For ZrHf2TiS8 (P-42m), the pressure is sought that yields a band gap of 0.490 eV, with a tolerance of 0.007 eV. Answers are obtained from LDA calculations carried out with VASP. The set of settings at which runs were possible comprises 0, 2.5, 5, 7.5 and 10 GPa and no others.

We begin at 0 GPa, which gives 0.521 eV. A result that is too high at the outermost setting leaves only one direction open. The subsequent run therefore used 2.5 GPa, for which the value was 0.487 eV. With this result inside the tolerance, the search is complete after two runs in total.